For HfNb4N5 (Immm), the pressure is sought at which the lattice parameter c comes to 15.73 Å (within 0.01 Å). The runs use PBEsol in VASP. Only the settings 0, 5, 10 and 15 GPa are available for runs.

The search starts at 10 GPa, which gives 15.64 Å.

The result so far is too low. As pressure usually shortens the lattice parameters, the search moves to 0 GPa, which yields 15.83 Å.

Drawing a straight line through the last two results puts the target near 5.3 GPa. The run at 5 GPa, the nearest setting, gives 15.73 Å.

This meets the target: 5 GPa gives 15.73 Å, after three runs.